## Screening films that contain vanadium by density of states near the Fermi level

We searched 12 films that contain vanadium for a density of states near the Fermi level of 0.351 states/eV per atom within 0.020 states/eV per atom, running r2SCAN in the unnamed code on one candidate at a time. Earlier calculations had given the mean nearest-neighbour distance for every candidate, as listed below.

| candidate | crystal structure | film | mean nearest-neighbour distance (Å) |
|---|---|---|---|
| HfVSi4(010) | Amm2 | 5.4 Å | 2.4795 |
| VO2(110) | rutile | 9.6 Å | 1.8470 |
| ZrV2CN2(11-20) | P3m1 | 4.5 Å | 1.9971 |
| VRu(110) | CsCl type | 4.2 Å | 2.4713 |
| VP(11-20) | NiAs type | 12.4 Å | 2.3359 |
| V5S4(101) | I4/m | 8.8 Å | 2.3114 |
| V2In(100) | I4/mmm | 7.9 Å | 2.5415 |
| VAl3(100) | I4/mmm | 7.5 Å | 2.6330 |
| Zr3VW2C6(11-20) | – | 9 Å, V at the surface | 2.1161 |
| V3Cu2(001) | I4/mmm | 13.7 Å | 2.5319 |
| V2CoRhGe2(100) | Pmn2_1 | 5.6 Å | 2.3428 |
| TiVSi4(010) | Amm2 | 3.5 Å | 2.4059 |

In earlier results for films that contain vanadium, the density of states near the Fermi level was mostly higher when the mean nearest-neighbour distance was larger. The candidates were chosen with this in mind.

The first candidate was ZrV2CN2(11-20), with a density of states near the Fermi level of 0.546 states/eV per atom.

To bring the value down, we picked VO2(110), with a smaller mean nearest-neighbour distance of 1.8470 Å, and obtained 0.363 states/eV per atom.

This was the crystal being looked for, and the search ended there.